Our question concerns Os (hcp): for which isotropic strain is its shortest interatomic distance equal to 2.667 Å, within a tolerance of 0.005 Å? We answer it by calculation, using the unnamed plane-wave code with PBE. The available settings are limited to -3, -2.5, -2, -1.5, -1, -0.5, 0, +0.5, +1, +1.5, +2, +2.5 and +3 %, and the answer must be sought among these.

We begin at +2.5 % and obtain 2.761 Å. The current value is too high. From physics we expect the following: stretching the lattice lengthens the bonds. Following this, we continue with +1 % and obtain 2.720 Å. A linear estimate from the last two runs places the target near -0.94 %. The closest setting we can use is -1 %, and there the result is 2.666 Å. With this result the target is met within the tolerance. In total the search required three runs.